# Finding the shear strain between [1-100] and [0001] at which ZnS (wurtzite) reaches a set mean nearest-neighbour distance

The mean nearest-neighbour distance of ZnS (wurtzite) should reach 2.344 Å within 0.001 Å. The shear strain between [1-100] and [0001] is varied to find the point. Method: HSE06, program: the unnamed code. The choice is limited to 0, +2.25, +4.5 and +6.75 %. Runs at other settings are not possible.

First setting 0 %. The value comes out as 2.349 Å. Run one was at an extreme setting. The value was above the target. Only one direction is left to search. +2.25 % was tried next. Result: 2.346 Å. By a straight line through the last two results, the target lies near +3.8 %. +4.5 % is the closest setting available. It yields 2.343 Å. The target was 2.344 Å. This result is within the tolerance. No further runs are needed.